We have 9 crystals of space group P4_2/mnm and want the one with a band gap of 3.37 eV, allowing 0.10 eV. The band gap is calculated with PBEsol in PySCF 2.15.1 for one candidate at a time. Before these calculations, all structures were relaxed with PBE. The following table gives the known mean atomic mass for each candidate.

```
candidate  mean atomic mass (u)
WO2                        71.9
SiO2                       20.0
SnO2                       50.2
TiO2                       26.6
GeO2                       34.9
Nb2CdSe6                   85.8
Nb2ZnSe6                   80.6
CaNb2Se6                   77.7
ZrO2                       41.1
```

Earlier results tell us something useful here: among crystals of space group P4_2/mnm, the band gap is mostly smaller when the mean atomic mass is higher. The choice of candidates follows this trend. We start with SiO2. Its band gap is 4.88 eV. Since we are above the target, we move to a higher mean atomic mass and try ZrO2, with a mean atomic mass of 41.1 u. This gives 3.40 eV. The result is within the tolerance, and this crystal is the one the search was after.